# Finding the share of S replaced by Te that gives PbS (rock salt) a chosen Debye temperature

For PbS (rock salt), I searched for the share of S replaced by Te that gives a Debye temperature of 223.05 K within 2.00 K, using calculations with rev-vdW-DF2 in CP2K. Runs were possible only at 0, 25, 50, 75 and 100 %, so I had to choose from these values.

For a starting point I chose 50 %. This gave 193.81 K. With the value too low and only one point so far, I needed a second run to see the trend. At 0 % I got 223.45 K. That is close enough to the target of 223.05 K, and the search ended after two runs. From an interpolation between the runs, 223.05 K itself would be reached at about 0.7 %.